# Notes on pressure and the target density of Ge (diamond)

Target: a density of 5.422 g/cm³ for Ge (diamond), within 0.020 g/cm³. To get there, the pressure is changed and each run is calculated in GPAW 26.7.0 with PBE. Runs can be done only at 0, 1.5, 3, 4.5 and 6 GPa.

Run 1, at 0 GPa, yields 5.030 g/cm³. Current value too low. As pressure raises the density, 3 GPa is the setting to try now. It gives 5.260 g/cm³. A straight line through the last two runs reaches the target at about 5.1 GPa. The nearest available setting is 4.5 GPa, which gives 5.364 g/cm³. Drawing a straight line through the two latest results points to roughly 5.3 GPa. At 6 GPa, the nearest setting, the value is 5.460 g/cm³. Result: no setting found. The target, 5.422 g/cm³, lies between what 4.5 GPa and 6 GPa give. These two are neighbours and both fall outside the tolerance. Of the two, 6 GPa is closer, at 5.460 g/cm³. A linear estimate places the target near 5.4 GPa.

For reference, here is the full list of runs so far, oldest first.

| pressure (GPa) | density (g/cm³) |
|---|---|
| 0 | 5.030 |
| 3 | 5.260 |
| 4.5 | 5.364 |
| 6 | 5.460 |